**The band gap of crystals that contain germanium and the search for a prescribed value**

One of 10 crystals that contain germanium with a band gap of 3.5 eV, within a tolerance of 0.1 eV, is sought. The candidates are calculated in turn with revPBE, using SIESTA 5.4.2. All calculations were performed on structures that had been relaxed with r2SCAN beforehand. The candidates are listed below together with their mean atomic mass, which is already known.

```
candidate   structure  mean atomic mass (u)
GeO2         P4_12_12                  34.9
Hf3GeO8          P2/m                  61.3
Ti2V2Si3Ge         Pm                  44.3
PtRuSiGe         P2_1                  99.2
Si4GeSn3           P2                  67.6
SiGe3O8            C2                  31.2
Si5Ge7P16          P1                  40.9
Si5Ge7N16          P1                  31.2
TiWGe           P-62m                 101.4
Si9Ge             I-4                  32.5
```

The choice is guided by a trend seen in earlier results for crystals that contain germanium: among them, a higher mean atomic mass mostly goes with a smaller band gap.

The calculation is first performed for Si4GeSn3, yielding a band gap of 0.0 eV. Since the value falls short of the target, a candidate with a lower mean atomic mass is chosen, namely SiGe3O8 (31.2 u). The calculation yields 4.0 eV. If the last two results are joined by a straight line, the target corresponds to a mean atomic mass of about 35.8 u. Among the remaining crystals, GeO2, at 34.9 u, lies nearest. It yields 3.6 eV. This crystal meets the target of 3.5 eV within the tolerance and is thus the one that was sought. The search required three runs.